**The mean nearest-neighbour distance of Si8GeSn3 (Cm) as a function of strain along [010] under uniaxial stress**

The aim here is to find the strain along [010] under uniaxial stress that gives Si8GeSn3 (Cm) a mean nearest-neighbour distance of 2.424 Å, within 0.001 Å. I ran the calculations with PBEsol in VASP 6.6.1. Runs can be done at -2, -1, 0, +1 and +2 % and at no other setting.

I started at 0 %, which gave 2.420 Å.

At this point the result was too low. It is known that stretching a crystal usually moves its atoms apart, and that told me which side to search on. The next setting was +1 %, with a result of 2.423 Å.

The value of 2.423 Å at +1 % is close enough to 2.424 Å. In total I needed two runs.